Calculations with PBEsol in Quantum ESPRESSO are used to find the pressure at which the change in volume per atom of CdPbS2 (P3m1) comes to −4.4 %, within 0.3 %. The available runs cover 1, 2, 3 and 4 GPa and nothing in between.

We start at 3 GPa and obtain −6.0 %.

The value is below the target. One point gives no direction, so we try 4 GPa next and get −7.7 %.

The last two results, joined by a straight line, suggest about 2.1 GPa. At 2 GPa, the nearest setting on offer, the value is −4.2 %.

This result falls inside the tolerance, and the search stops here.